A volume per atom of 23.0 Å³, within 0.2 Å³, is sought among 9 crystals that contain oxygen. The volume per atom of each candidate is obtained separately from a PBEsol calculation in SIESTA 5.4.2.

The following table lists the candidates with the mean atomic mass of each, taken as known.

| candidate | structure | mean atomic mass (u) |
|---|---|---|
| LaSnO | P4/nmm | 91.2 |
| KHfTiBiO6 | F-43m | 57.0 |
| KLaZr2O6 | Amm2 | 45.6 |
| CdCO3 | R-3c | 34.5 |
| Sc2CO | P-6m2 | 29.5 |
| La2SnPbO6 | P4/mmm | 70.0 |
| LaLuTaNbO8 | P2 | 59.6 |
| HfSi2SnO8 | P-1 | 40.1 |
| TaInSn2O6 | P4/mmm | 62.9 |

The choice is guided by earlier results for crystals that contain oxygen, in which the mean atomic mass and the volume per atom mostly rise together.

The search opens with LaLuTaNbO8, for which the result is 12.7 Å³. That is too low, so a crystal with a higher mean atomic mass is chosen next: La2SnPbO6, whose mean atomic mass is 70.0 u. It gives 15.5 Å³. As the result is too low, the search moves to a higher mean atomic mass and takes LaSnO (91.2 u), which comes out at 22.9 Å³. This meets the target of 23.0 Å³ within the tolerance, so this crystal is the match, after three runs.